At which biaxial strain in the (001) plane does the volume per atom of AlGa2BP4 (Pm) reach 18.0 Å³, within 0.1 Å³? This is answered with RPBE+D3 calculations in GPAW. Only the following settings can be run: -4.5, -3, -1.5 and 0 %.

We start at 0 % and obtain 18.4 Å³.

The value so far is too high. Since stretching a crystal usually gives it more volume, the next setting should lie on the side that corrects this, so the next run uses −1.5 %. It gives 18.0 Å³.

The result falls within the tolerance. No further runs are needed.